Using PBEsol in SIESTA, we search for the biaxial strain in the (001) plane at which Fe4Ni3 (Immm) has a maximum atomic spin moment of 2.44 μB, to within 0.01 μB. Calculations are available only at -3.6, -2.4, -1.2 and 0 %.

A first run at 0 % returns 2.54 μB. At the extreme setting the first result was too high, which leaves settings on one side only. The next run, at -2.4 %, gave 2.48 μB.

Drawing a straight line through the last two results gives about -4.0 % for the target. At -3.6 %, the nearest setting available, the result is 2.45 μB. This result lies within the tolerance, which ends the search after three runs.